Finding the biaxial strain in the (010) plane at which FeB (Pnma) attains a chosen density

The aim here is to find at which biaxial strain in the (010) plane the density of FeB (Pnma) comes to 7.02 g/cm³, within 0.02 g/cm³. I answer this with PET-OMat-S calculations in UPET 0.3.1. Calculations can be carried out only at the following settings: -2, -1, 0, +1 and +2 %.

The first run, at +1 %, gave 6.87 g/cm³.
The value obtained so far was too low. Since stretching a crystal usually lowers its density, I chose -1 % as the next setting, which gave 7.03 g/cm³.
This is close enough to 7.02 g/cm³ to fall within the tolerance, so no further runs were needed.